# Results of the ionisation energy search over films that contain oxygen

Which of the 13 films that contain oxygen has an ionisation energy of 3.3 eV, give or take 0.1 eV? I checked one candidate at a time with PBEsol calculations in VASP 6.6.1.

From calculations done before, the mean nearest-neighbour distance of each candidate is as follows:

| candidate | crystal structure | film | mean nearest-neighbour distance (Å) |
|---|---|---|---|
| HfWO4(100) | P2_1 | 9.8 Å | 2.00 |
| Ag2CO3(001) | P2_1/m | 9.8 Å | 1.56 |
| Mg2CdO3(100) | C2/m | 19.8 Å | 2.12 |
| NaLaO2(001) | I4_1/amd | 8.5 Å | 2.37 |
| AlBiO3(11-20) | R3c | 8.0 Å | 1.93 |
| TaBO4(110) | I4_1/amd | 6.6 Å | 1.58 |
| LiAlO2(001) | P4_12_12 | 7.8 Å | 1.76 |
| TaVO5(010) | P2_1/m | 3.7 Å | 1.77 |
| TaFeO4(001) | P2_1/c | 5.1 Å | 1.87 |
| TeO2(001) | P4_12_12 | 5.6 Å | 1.91 |
| In2Si2O7(110) | C2/m | 10.4 Å | 1.73 |
| SiGeO4(110) | C222_1 | 10.0 Å | 1.66 |
| MgZnO2(11-20) | R-3m | 6.0 Å | 2.00 |

The guide here was a trend from earlier results for films that contain oxygen, in which a larger mean nearest-neighbour distance mostly comes with a lower ionisation energy. The first candidate was MgZnO2(11-20), and its ionisation energy came out as 4.9 eV. That is too high, so the next candidate needed a larger mean nearest-neighbour distance: NaLaO2(001), with 2.37 Å. It gave 3.3 eV. Since this is within the tolerance, this crystal is the answer, found after two runs.